Adjustment of strain along [110] under uniaxial stress to set the density of Ba2ZrTiO6 (P4/mmm)

Target: a density of 6.15 g/cm³ for Ba2ZrTiO6 (P4/mmm), to within 0.01 g/cm³. Variable: strain along [110] under uniaxial stress. Calculations: r2SCAN, VASP 6.6.1. Calculations are available only at -1.5, 0, +1.5 and +3 %.

An initial calculation at 0 % gives 6.10 g/cm³.

It is known that stretching a crystal usually lowers its density. As the value so far is too low, the search continued with -1.5 %. The result was 6.15 g/cm³. This satisfies the tolerance for the target value 6.15 g/cm³, and the search ends after two runs.